This part of the data set asks which of 13 films with (111) faces has a work function of 4.08 eV, within 0.06 eV. The work function is calculated for one candidate at a time with PBE in VASP 6.6.1.

Previous calculations provide the mean nearest-neighbour distance of each candidate. They are summarised in the table below.

\begin{tabular}{lrrr}
\hline
candidate & crystal structure & film & mean nearest-neighbour distance (Å) \\
\hline
MgCd3(111) & Cu3Au type & 10.3 Å & 3.14 \\
NiCu2(111) & – & 13 Å, Cu at the surface & 2.35 \\
Au7Mo2(111) & – & 9 Å, Mo at the surface & 2.72 \\
LaPb2Bi(111) & – & 9 Å, Pb at the surface & 3.37 \\
PdPt3(111) & Cu3Au type & 9.1 Å & 2.78 \\
In2Au7(111) & – & 9 Å, In at the surface & 2.82 \\
ScZnPt6(111) & – & 9 Å, Zn at the surface & 2.77 \\
Zr9AlTl2(111) & – & 8 Å, Tl at the surface & 3.01 \\
Au3Pd(111) & Cu3Au type & 7.1 Å & 2.87 \\
LaSn3(111) & Cu3Au type & 8.3 Å & 3.18 \\
Ag(111) & fcc & 12.0 Å & 2.92 \\
FeNi3(111) & – & 8 Å, Ni at the surface & 2.45 \\
CoRh(111) & – & 8 Å, Rh at the surface & 2.50 \\
\hline
\end{tabular}

Among films with (111) faces, earlier results suggest that the work function mostly falls as the mean nearest-neighbour distance rises. The search uses this to choose the next candidate.

For the first candidate, LaPb2Bi(111), the calculation gives 3.49 eV. The last result is too low, so a crystal with a smaller mean nearest-neighbour distance is next: MgCd3(111), whose mean nearest-neighbour distance is 3.14 Å. It gives 3.92 eV. A linear estimate from the last two results places the target near a mean nearest-neighbour distance of 3.05 Å. The closest remaining candidate is Zr9AlTl2(111), at 3.01 Å. It gives 4.08 eV. This is the crystal that was looked for, found after three runs.